We look for the biaxial strain in its plane that brings the mean nearest-neighbour distance of PtSe2 (single layer) to 2.5542 Å, allowing a deviation of 0.0020 Å. The runs are GFN1-xTB calculations carried out in tblite 0.8.0. Here the available settings are 0, +1.2, +2.4 and +4.8 %, and results exist for no others.

At 0 %, the first run gives a value of 2.5385 Å. We know that stretching a crystal usually moves its atoms apart. With the value so far too low, this tells us to continue with +2.4 %, and that run yields 2.5540 Å. That is the answer: +2.4 %, with a value of 2.5540 Å, meets the target of 2.5542 Å, found after two runs.